Screening films with (110) faces by surface energy

Among 10 films with (110) faces, you look for a surface energy of 1.37 J/m², with a tolerance of 0.07 J/m². The calculations run one by one in UPET 0.3.1 with PET-OMat-S. Earlier calculations give the mean nearest-neighbour distance for every candidate. We collect these values in the following table.

```
candidate      crystal structure   film  mean nearest-neighbour distance (Å)
TaC(110)             zinc blende  5.0 Å                                 2.03
TiVMnFe(110)                P4mm  4.1 Å                                 2.35
Ru2SiGe(110)              P4/mmm  6.3 Å                                 2.51
MnFe2Co(110)                P4mm  6.0 Å                                 2.41
AlCoNiRu(110)              F-43m  6.1 Å                                 2.47
YAl2N3(110)               Cmc2_1  5.0 Å                                 1.91
LiAg(110)              CsCl type  9.0 Å                                 2.72
Al2CoAg(110)              P4/mmm  6.1 Å                                 2.54
AlFe(110)              CsCl type  6.0 Å                                 2.47
NaCl(110)              rock salt  4.0 Å                                 2.65
```

The choice follows a trend from earlier results for films with (110) faces. Where the mean nearest-neighbour distance is larger, the surface energy is mostly lower.

YAl2N3(110) comes first, with a surface energy of 1.50 J/m².

Too high, so you choose TaC(110), whose mean nearest-neighbour distance is larger at 2.03 Å. The calculation gives 1.95 J/m².

Contrary to the rule, TaC(110) moves away from the target. So the mean nearest-neighbour distance is only part of the picture, and the search goes on. Since the value exceeds the target, TiVMnFe(110) comes next, with a larger mean nearest-neighbour distance of 2.35 Å. It gives 2.49 J/m².

The result for TiVMnFe(110) moves away from the target, against the rule of thumb, so the mean nearest-neighbour distance is not all that counts. The search continues. Since the value exceeds the target, LiAg(110) comes next, with a larger mean nearest-neighbour distance of 2.72 Å. It gives 0.59 J/m².

The last two points suggest, on a straight line, a mean nearest-neighbour distance of roughly 2.57 Å. Among the remaining crystals Al2CoAg(110) is closest, at 2.54 Å. Its result is 1.35 J/m².

The value is close enough to 1.37 J/m², so this crystal is the answer.